**Finding the pressure at which CdHgTeS (P4/mmm) reaches the wanted Fermi velocity**

For CdHgTeS (P4/mmm), the aim is to find the pressure at which the Fermi velocity becomes 7.489 ×10⁵ m/s, within 0.020 ×10⁵ m/s. This was done with PBEsol, using Quantum ESPRESSO 7.5. I should say that runs are possible at 0, 1.5, 3 and 4.5 GPa and at nothing in between.

The first setting tried was 0 GPa, and it gave 7.233 ×10⁵ m/s. Next comes 1.5 GPa, with a result of 7.370 ×10⁵ m/s. The reason for this choice is that the first run, at an end of the available settings, gave a value that was too low, which leaves only one side open. A linear estimate from the last two runs gives about 2.8 GPa. The next run was therefore at 3 GPa, the nearest available setting, with a result of 7.501 ×10⁵ m/s. That meets the target within the tolerance, so there was no need to go further. In all, the search used three runs.